You wanted to know what biaxial strain in the (0001) plane brings the lattice thermal conductivity at 300 K of Al2GaAsP2 (P3m1) to 39 W/(m K), give or take 1 W/(m K). I ran PET-MAD-S 1.6 calculations in UPET 0.3.1 to find out. We can run at 0, +1, +2 and +3 %, but not at anything in between or beyond those.

I started at 0 %, which gave 43 W/(m K). The first run used a setting at one end of the range, and its result was too high. That leaves only the settings on one side, so I tried +2 % next, which gave 38 W/(m K). That falls within the tolerance, so no further runs were needed. Interpolating between the runs, exactly 39 W/(m K) would be reached at about +1.60 %.